## Looking through crystals of space group P-62m for a target effective electron mass

Here is how I searched the 16 crystals of space group P-62m for one with an effective electron mass of 0.92 mₑ, to within 0.03 mₑ. Each effective electron mass was calculated separately with PBEsol in VASP.

For each candidate, the band gap is known from earlier calculations. Here they are:

```
candidate    band gap (eV)
LiY3Se2S3             2.14
Mg4AsI5               1.06
Cs5AgTe3              1.02
Sr2H3NO6              2.73
K5NaSe3               1.16
K5LiSe3               1.41
ThCs2F6               6.40
NaO                   1.82
KS                    1.42
Ca2PH3O6              1.29
Ba3SrCa2O6            2.67
CsS                   1.50
NaSrP                 1.25
Mg2SnF6               3.86
Rb3Ta3B2O12           2.63
Mg6SeS5               3.15
```

For crystals of space group P-62m, earlier results show the band gap and effective electron mass mostly rise together: where the band gap is larger, the effective electron mass is mostly larger as well. That guided the choice.

The search began with Ca2PH3O6, at 0.50 mₑ.

That is too low, so next I took a crystal with a larger band gap: Rb3Ta3B2O12, whose band gap is 2.63 eV. It gave 0.53 mₑ.

This was too low, which called for a larger band gap. I chose Mg2SnF6 at 3.86 eV, and the result was 0.59 mₑ.

Being too low, the result pointed to a crystal with a larger band gap. That was ThCs2F6, at 6.40 eV, with a result of 0.91 mₑ.

That matches 0.92 mₑ, so this crystal is the one the search was after.